### On the pressure needed for a given change in volume per atom in TiCu (P4/nmm)

At which pressure does the change in volume per atom of TiCu (P4/nmm) reach -1.6 %, within 0.2 %? Calculations with PET-OMAD-S in UPET answer this. Runs could be performed at 2, 4, 6 and 8 GPa and at no other settings.

The first run, at 8 GPa, gives -5.2 %. With the first run placed at the extreme end of the range and its result too low, the search could only move in one direction. 4 GPa was therefore tried next, giving -2.8 %. On a straight line through the two latest results, the target falls at about 2.0 GPa, and the run at 2 GPa, the nearest available setting, gives -1.5 %. Since this is within the tolerance of the target value, the search was complete after three runs.